Search for a target formation energy among crystals that contain hafnium

The search looks among 10 crystals that contain hafnium for one with a formation energy of -2.65 eV/atom, within 0.10 eV/atom. Candidates are calculated one by one with PBEsol in VASP. The following values of volume per atom come from earlier calculations on the candidates.

| candidate | volume per atom (Å³) |
|---|---|
| HfW2SnN4O4 (Cm) | 13.74 |
| HfTi (R-3m) | 19.16 |
| Hf5Ge2SnC2 (R3m) | 19.86 |
| Zr2HfTi2NbN6 (Amm2) | 10.77 |
| Zr3HfS8 (P-4m2) | 19.93 |
| ZrHf2C3 (I4/mmm) | 12.38 |
| Li2HfF6 (P-31m) | 10.87 |
| Hf3VN4 (Pm-3m) | 10.83 |
| MgHf2Ti (Pmm2) | 20.12 |
| HfMoO4 (P4/mmm) | 10.20 |

Among crystals that contain hafnium, a larger volume per atom has mostly gone with a higher formation energy in earlier results. The search uses this to pick the next candidate.

For Zr3HfS8, the first candidate, the formation energy comes out as -1.39 eV/atom. Since the value is above the target, HfW2SnN4O4 is chosen for its smaller volume per atom of 13.74 Å³. Its result is -1.37 eV/atom. Contrary to the rule, HfW2SnN4O4 leads away from the target. The volume per atom alone does not decide the outcome, and the search continues. Since the value is above the target, HfMoO4 is chosen for its smaller volume per atom of 10.20 Å³. Its result is -2.67 eV/atom. This is the crystal that was looked for, and the search ends.